### Pressure as a control parameter for the density of PdMoTe4 (P-3m1)

This section describes a search for the pressure that brings the density of PdMoTe4 (P-3m1) to 8.04 g/cm³, with a tolerance of 0.01 g/cm³. All runs use rev-vdW-DF2 in VASP. The available settings are limited to 0, 0.5, 1, 1.5 and 2 GPa, and no runs are possible at other values.

Starting at 0 GPa, the first result is 7.79 g/cm³. Because pressure raises the density and the current value is too low, 1 GPa is chosen for the next run. It yields 7.95 g/cm³.

From a linear estimate based on the last two results, the target is expected near 1.56 GPa. The closest setting that can be used is 1.5 GPa, where 8.02 g/cm³ is obtained. Since the last change brought the value closer but not yet to the target, a run at 2 GPa, beyond the previous setting, is carried out and yields 8.08 g/cm³. A setting within the tolerance is not found. The results for the adjacent settings 1.5 GPa and 2 GPa lie on either side of the target of 8.04 g/cm³, each outside the tolerance. Of the two, 1.5 GPa is closer, at 8.02 g/cm³. The target is estimated to be reached at about 1.67 GPa by a straight line between them.